### Tuning the minimum direct gap of BiTeCl (P6_3mc) through the strain along [0001] under uniaxial stress

This search aims to find the strain along [0001] under uniaxial stress at which BiTeCl (P6_3mc) attains a minimum direct gap of 1.808 eV, to within 0.007 eV, using G0W0@PBE calculations in ABINIT. The calculations start from structures that had already been relaxed with r2SCAN+D3(BJ). Runs were possible at -0.75, 0, +0.75 and +1.5 % and at no other settings, which limits the question to these points.

At 0 %, the initial run gives 1.854 eV.

Since the value is too high and one point gives no direction, we try +1.5 % next, which yields 1.953 eV.

From the last two runs, a linear estimate puts the target at roughly −0.70 %. At −0.75 %, the closest setting available, the result is 1.804 eV.

The result falls within the tolerance, which ends the search after three runs.